The question to be answered is which of 10 crystals that contain titanium has a band gap of 4.475 eV, within 0.100 eV. The band gap is calculated for one candidate at a time with rev-vdW-DF2 in CP2K. Before the values were computed, the structures were relaxed with PBEsol. For all candidates, the mean atomic mass is known in advance. The values are as follows.

```
candidate  structure  mean atomic mass (u)
TiNb            P3m1                 70.39
Mg2TiO4       spinel                 22.92
CdTiO3           R-3                 41.65
TiZnO3           R-3                 32.25
ZrTi3       P6_3/mmc                 58.71
TiSiC2          P3m1                 24.99
TiSiGe          Fdd2                 49.53
HfTiO4          C2/m                 48.39
HfTiCN          P3m1                 63.09
TiMoN2           P-6                 42.96
```

For crystals that contain titanium, earlier results indicate that the band gap is mostly smaller where the mean atomic mass is higher. This trend is used in choosing the next candidate.

The search is begun with TiMoN2, for which 0.000 eV is obtained.

The value lies below the target. A candidate with a lower mean atomic mass is therefore needed, and Mg2TiO4, with 22.92 u, is calculated, giving 4.544 eV.

This result is within the tolerance of the target, so the search among the crystals is complete.